# Locating a crystal with a specified mean nearest-neighbour distance among crystals that contain caesium

Target: a mean nearest-neighbour distance of 3.199 Å, within 0.060 Å, among 10 crystals that contain caesium. Candidates are calculated sequentially with vdW-DF-cx in SIESTA.

The candidates, with their known values of mean atomic mass, are as follows.

```
candidate,structure,mean atomic mass (u)
CsInBrCl,P4mm,91
CsPbI3,cubic perovskite,144
Cs2LiLaCl6,Fm-3m,62
Cs3TaO8,I-42m,59
CsPbBr3,cubic perovskite,116
Cs2AgBiCl6,Fm-3m,80
CsCdHCO3,P-6m2,44
CsPbCl3,cubic perovskite,89
CsPbF3,cubic perovskite,79
CsSnCl3,cubic perovskite,72
```

Among crystals that contain caesium, a higher mean atomic mass has mostly gone with a larger mean nearest-neighbour distance in earlier results. The search uses this to decide which candidate to try. The calculation for Cs2LiLaCl6, the first candidate, yields a mean nearest-neighbour distance of 2.823 Å. As the value falls short of the target, a crystal with a higher mean atomic mass is chosen next. This is CsPbF3, at 79 u, and the result is 2.625 Å. The rule of thumb fails for CsPbF3, whose result lies further from the target. The mean atomic mass alone does not decide the outcome, and the search carries on. Since the value is too low, CsPbBr3 is tried next because of its higher mean atomic mass of 116 u. Its result is 3.205 Å. This is the crystal the search was looking for, so it ends here.